**Finding the biaxial strain in its plane at which Al2SeS (single layer) attains a chosen band gap**

Using HSE06@PBE in GPAW 26.7.0, I searched for the biaxial strain in its plane at which the calculated band gap of Al2SeS (single layer) equals 2.79 eV to within 0.01 eV. All calculations start from structures that I relaxed previously with PBEsol. Calculations can be carried out only at the following settings: 0, +1, +2 and +3 %.

I started the search at 0 %, which gave 2.84 eV.

Starting from an extreme setting gave a value that was too high. With every remaining setting on one side, +2 % was tried next, and the result was 2.74 eV.

A straight line through the last two runs reaches the target at about +1.0 %. The nearest available setting is +1 %, which gave 2.79 eV.

This is close enough to 2.79 eV to fall within the tolerance, so no further runs were needed.

The complete sequence of runs described above is listed in the following table.

| strain (%) | band gap (eV) |
|---|---|
| 0 | 2.84 |
| 2 | 2.74 |
| 1 | 2.79 |